### Target volume per atom for Na3BN2 (P2_1/c): a search over biaxial strain in the (100) plane

At which biaxial strain in the (100) plane does the volume per atom of Na3BN2 (P2_1/c) come to 13.803 Å³, within 0.030 Å³? Calculations with PET-OMat-S, run in UPET, are used to settle this. The available settings are -1.6, -0.8, 0, +0.8 and +1.6 %, and runs at any other setting are not possible.

The search begins at −0.8 %, where the calculation gives 13.935 Å³. It is known that stretching a crystal usually gives it more volume. With the value so far too high, the workflow continues on the side this indicates and calculates −1.6 %, which yields 13.790 Å³. The value is close enough to the target, and the workflow ends the search at this point.